For ZrO2 (Pca2_1), the question was which biaxial strain in the (001) plane would bring the band gap to 3.805 eV, within 0.002 eV. Runs with LDA (VWN) in FLEUR were made to settle it. The calculations started from structures that had been relaxed with PBEsol. Runs could be carried out only at -3, -2, -1 and 0 %, so the search was restricted to these settings.

The first run, at -3 %, gave 3.699 eV. With the first run at the end of the available range and its result too low, every remaining candidate lay on one side. We took -2 % next and obtained 3.777 eV. The direction was right, though the step was too small. A run at -1 %, further along, gave 3.804 eV. This was within the tolerance of the target, and the search ended after three runs.